## Screening of sheets that contain sulfur for a target electron affinity

An electron affinity of 5.555 eV, to within 0.060 eV, is sought among 11 sheets that contain sulfur. One candidate at a time is calculated with LDA in GPAW. The calculations were performed on structures previously relaxed at the PBE+D3(BJ) level.

For each candidate, the band gap from earlier calculations is given in the table below.

| candidate | form | band gap (eV) |
|---|---|---|
| ZrHfSe3S | single layer | 0.4 |
| ZrSnS4 | 2 layers | 0.0 |
| Li3AlGa2S6 | single layer | 2.6 |
| WMoS4 | single layer | 1.8 |
| P2S3 | 2 layers | 1.8 |
| BiSbS3 | parallel, S over S | 0.7 |
| HfS2 | 5 layers | 0.9 |
| Sb2SeSI2 | 2 layers | 1.3 |
| Zr2Se3S | 2 layers | 0.2 |
| ZrHf3S8 | single layer | 0.9 |
| Hf3TiS8 | single layer | 0.6 |

Earlier results for sheets that contain sulfur show that a larger band gap mostly goes with a smaller electron affinity. This is used to guide the choice of candidates. For ZrSnS4, the first candidate, an electron affinity of 6.649 eV is calculated. As the value lies above the target, HfS2 is selected, having a larger band gap of 0.9 eV. It gives 5.552 eV. The search is ended here, since this crystal is the one sought. It was found after two runs.